The biaxial strain in the (001) plane at which LiAl2Rh (Heusler) reaches the Fermi velocity I was after

At which biaxial strain in the (001) plane does the Fermi velocity of LiAl2Rh (Heusler) come to 8.135 ×10⁵ m/s, within 0.005 ×10⁵ m/s? I tried to answer this with PBEsol calculations in VASP 6.6.1. The settings available to me were limited to -1, 0, +1 and +2 %.

I began with -1 %, which gives 8.145 ×10⁵ m/s. At the edge of the available range, the first setting gives a value above the target. The search is thus restricted to one side. Setting +1 % is tried next and yields 8.099 ×10⁵ m/s. The target falls somewhere between -1 % and +1 %. At 0 %, between the two, I get 8.132 ×10⁵ m/s. This falls within the tolerance, and I stopped there.

Here is the full record of those runs, in the order they were made.

```
strain (%)  mean Fermi velocity (×10⁵ m/s)
-1                                   8.145
1                                    8.099
0                                    8.132
```